# Pb6Te5O (C2/m): solving for the biaxial strain in the (001) plane at a wanted in-plane stress

Question: at what biaxial strain in the (001) plane does the in-plane stress of Pb6Te5O (C2/m) reach 0.799 GPa, within 0.090 GPa? I answered this with PET-OMat-S calculations in UPET 0.3.1. There are no runs outside -2.4, -1.2, +1.2 and +2.4 %, so intermediate settings cannot be checked.

First run, at −2.4 %: −0.978 GPa. Current result: too low. More stretching needs more tensile stress, so the correction points one way, and −1.2 % is the next run. It gives −0.479 GPa. The last two runs, joined by a straight line, reach the target at roughly +1.9 %. At +2.4 %, the nearest possible setting, the result is 0.756 GPa. That is within the tolerance of the target, so the search stops here after three runs.

The table below lists every run from this procedure in the order it was carried out.

| strain (%) | in-plane stress (GPa) |
|---|---|
| −2.4 | −0.978 |
| −1.2 | −0.479 |
| 2.4 | 0.756 |